A search by effective hole mass among single layers

Question: which of 11 single layers has an effective hole mass of 0.549 mₑ, within 0.070 mₑ? The effective hole mass is calculated with rev-vdW-DF2 in CP2K 2026.2, one candidate at a time. A relaxation with PBE+D3(BJ) preceded these calculations. Below is the band gap for each candidate, taken from earlier calculations.

```
candidate    band gap (eV)
ZrHfN2Cl2              2.1
WSeS                   1.8
Hf3Se2S4               0.9
Cu2WSe2S2              1.5
HfSe2                  0.6
Hf2TiS6                0.6
PtS2                   1.8
Zn2PI                  1.1
ZrHf2Se4S2             0.6
ZrHf2Ti2S10            0.6
W2MoSe3S3              1.7
```

Earlier data on single layers help here. Those with a larger band gap tend to have a larger effective hole mass. So the band gap points to the next candidate.

1. The search begins with ZrHf2Ti2S10, whose effective hole mass is 0.210 mₑ.
2. The last result is too low. So a crystal with a larger band gap is next: Zn2PI, with 1.1 eV. It gives 0.173 mₑ.
3. Zn2PI breaks the rule of thumb. Its result lies further from the target. Other factors besides the band gap matter. The search continues. Since the result is too low, the next candidate has a larger band gap. This is Cu2WSe2S2, with 1.5 eV. Its result: 0.492 mₑ.

The tolerance is met, so this is the crystal we wanted.